### Tuning the volume per atom of Ta2NbAl9 (Fmmm) by strain along [001] under uniaxial stress

This section determines, by calculation with PET-OMat-S in UPET, the strain along [001] under uniaxial stress that gives Ta2NbAl9 (Fmmm) a volume per atom of 16.19 Å³ to within 0.01 Å³. At settings other than -0.8, 0, +0.8 and +1.6 %, no runs could be done.

The first run, at 0 %, gives 16.01 Å³.

The current result is too low, and stretching a crystal usually gives it more volume. This fixes the side on which the next setting is chosen. At +1.6 % the calculation gives 16.19 Å³.

The deviation from the target is now within the tolerance, and the search is concluded.